I search for the number of layers that gives GeC (P6_3/mmc) a band gap of 2.263 eV (tolerance 0.080 eV), calculating with rSCAN in GPAW. The geometries come from an earlier relaxation with rev-vdW-DF2. I can only run the calculations at 1, 2, 3 and 5 layers.

I start at 3 layers, which gives 1.004 eV. That is too low, and one run does not tell me which way to move, so I try 2 layers next. It gives 1.363 eV.

The value moved toward the target without reaching it, so I continue to 1 layer and get 2.317 eV. The result matches the target of 2.263 eV closely enough, so I end the search.